Calculations with PW91 in VASP were used to establish at which strain along [0001] under uniaxial stress the volume per atom of Sr2N (R-3m) comes to 30.31 Å³, with a tolerance of 0.03 Å³. Only the settings 0, +0.8, +1.6 and +2.4 % can be used for the runs.

An initial calculation at +0.8 % resulted in 30.07 Å³.
It is known that stretching a crystal usually gives it more volume. Because the current value is too low, +2.4 % was chosen next, and it yielded 30.52 Å³.
From a straight line through the last two points, the target is expected at approximately +1.65 %, so the nearest available setting, +1.6 %, was used next, giving 30.30 Å³.
With this result inside the tolerance, the search was concluded after three runs.